Calculations with PBEsol in GPAW were used to determine at which biaxial strain in the (0001) plane the mean nearest-neighbour distance of MgZnCd2O4 (P3m1) comes to 2.027 Å, within 0.001 Å. Runs are available at -4.5, -3, -1.5 and 0 % and at no other settings, which means the setting in question can only be one of these.

Starting at 0 %, the calculation gives 2.038 Å. It is known that stretching a crystal usually moves its atoms apart. With the current value too high, this pointed the search toward -1.5 %, and the run there gave 2.033 Å. A linear estimate from the last two results places the target near -3.3 %. The closest setting available is -3 %, where the value is 2.027 Å. The result is within the tolerance of the target, which concludes the search.